We have 14 crystals of space group C2/c and want the one with a band gap of 1.76 eV, allowing 0.20 eV. The band gap is calculated with r2SCAN in GPAW for one candidate at a time.

Earlier calculations give the formation energy of each candidate, listed in the table below.

```
candidate   formation energy (eV/atom)
LaNbO4                          −3.453
LuYSi2O7                        −3.454
Na3BS3                          −1.146
Mg3Al2N4                        −1.124
BaCuAgO2                        −1.361
TaNb3N4                         −1.308
AlCuAg2                         −0.030
KSbS2                           −0.894
NaFeSn2O6                       −1.696
Cd2P3I                          −0.370
Na2PbO2                         −1.305
Mg2SeS                          −1.571
HfZn3AlGa2                      −0.185
Ta2S5                           −0.958
```

We pick candidates with one trend in mind. In earlier results for crystals of space group C2/c, a higher formation energy mostly came with a smaller band gap.

1. The first candidate is TaNb3N4, and its band gap comes out as 0.00 eV.
2. Since we are below the target, we move to a lower formation energy and try NaFeSn2O6, with a formation energy of −1.696 eV/atom. This gives 1.64 eV.

This is within the tolerance, so this crystal is the one we were looking for.